## Finding the biaxial strain in the (001) plane that gives ZrNbO4 (P-4m2) a target in-plane stress

Calculations with PET-MAD-S 1.6 in UPET are used to find the biaxial strain in the (001) plane at which ZrNbO4 (P-4m2) has an in-plane stress of -4.3 GPa, within 0.9 GPa. The set of permitted settings is limited to -1.5, -0.75, +0.75 and +1.5 %.

The search starts at +0.75 %, where the result is 4.2 GPa.

The result is too high, and because more stretching needs more tensile stress, the search moves to -0.75 %. This run gives -4.3 GPa. That lies within the tolerance, which ends the search.